## Pressure required for a target density of LiZnAuSn (F-43m)

At which pressure does the density of LiZnAuSn (F-43m) reach 9.44 g/cm³, within 0.03 g/cm³? Calculations with optB86b-vdW in VASP answer this. The accessible settings are limited to 0, 1.5, 3, 4.5 and 6 GPa.

The search begins at 1.5 GPa, giving 9.27 g/cm³. The current value is too low. It is known that pressure raises the density, so the search moves to 3 GPa and obtains 9.45 g/cm³. The target 9.44 g/cm³ is met within the tolerance, which ends the search after two runs. Between the runs, interpolation gives 9.44 g/cm³ at about 2.92 GPa.